# Tuning the electron affinity of Si3Sn (Pmn2_1) through the thickness of a hydrogen-capped film with (100) faces

The aim is to find the thickness of a hydrogen-capped film with (100) faces at which the electron affinity of Si3Sn (Pmn2_1) equals 3.55 eV to within 0.03 eV. I use r2SCAN calculations carried out with VASP. Only the settings 4, 6, 8.1 and 10.1 Å could be computed, so the answer has to be chosen from among them.

At 4 Å, the first calculation yields 2.95 eV. My first result, obtained at one limit of the settings, was below the target. With only one direction left to explore, I ran 6 Å next and obtained 3.30 eV. The change was in the right direction yet too small. I move further, to 8.1 Å, and obtain 3.46 eV. The last step helped but did not go far enough. A run further on, at 10.1 Å, yields 3.55 eV. The result agrees with 3.55 eV within the tolerance, which concluded the search. In total I made four runs.